# Selecting from crystals that contain hafnium by elastic constant C33

Which of 12 crystals that contain hafnium has an elastic constant C33 of 467.15 GPa, within 10.00 GPa? We calculate the elastic constant C33 candidate by candidate with PET-OMat-S in UPET.

The table below lists the volume per atom of each candidate from earlier calculations.

\begin{tabular}{lrr}
\hline
candidate & structure & volume per atom (Å³) \\
\hline
HfTiSi & R3m & 19.266 \\
ZrHfAl3C4 & P-6m2 & 11.980 \\
ZrHf4C5 & I4/mmm & 12.633 \\
Hf2Pd & I4/mmm & 19.552 \\
ZrHfAs3Se & P4mm & 19.500 \\
HfFePd6 & P4/mmm & 15.417 \\
Hf4Mo2BN & P-3m1 & 16.065 \\
CaHfPt10 & P6/mmm & 18.077 \\
HfTiC2 & P4/mmm & 11.462 \\
HfNb2O6 & P4\_2/mnm & 12.483 \\
HfNbSiC & P4/mmm & 15.112 \\
SrHfSb2Te2 & P4mm & 29.065 \\
\hline
\end{tabular}

Among crystals that contain hafnium, a larger volume per atom has mostly gone together with a lower elastic constant C33 in earlier results, and the search makes use of this.

The first candidate is HfTiSi, and its elastic constant C33 comes out as 168.09 GPa.

Too low. Next comes HfTiC2, with a smaller volume per atom of 11.462 Å³. We obtain 478.53 GPa.

The last two results define a line that meets the target at a volume per atom of roughly 11.748 Å³. We choose ZrHfAl3C4, with 11.980 Å³, and get 339.34 GPa.

The search ends here without a match. The results so far and the search rule place the wanted volume per atom between 11.462 Å³ and 11.980 Å³, but none of the untried candidates falls in that range. The closest value comes from HfTiC2, at 478.53 GPa.